The biaxial strain in the (001) plane is sought at which FeB (Pnma) has a volume per atom of 7.76 Å³ (tolerance 0.01 Å³). Runs are done with MACE-MPA-0 in MACE 0.3.16. Only -1.5, -1, -0.5 and 0 % are available as settings for the runs.

At 0 %, the first calculation yields 7.81 Å³.

The result so far is too high, and stretching a crystal usually gives it more volume. On that basis the search continues with -0.5 %, which returns 7.76 Å³. This agrees with the target within tolerance, which ends the search.